Here the question is at which pressure the minimum direct gap of Al2GaInN4 (P-42m) comes to 3.03 eV (within 0.02 eV). Calculations with G0W0@PBEsol in VASP 6.6.1 provide the answer. The crystal structures had been relaxed with PBE before these calculations. Runs are available at 0, 2.5, 5 and 7.5 GPa and at no other settings.

A first run at 0 GPa returns 2.69 eV. Because the first run was already at a limit of the range and came out too low, the remaining choices all fall on one side. 2.5 GPa was next in line and produced 2.80 eV. Following a straight line through the two most recent runs, we expect the target around 7.7 GPa. At 7.5 GPa, the nearest available setting, we obtain 3.02 eV. The result falls within the tolerance, so this setting is the one we keep.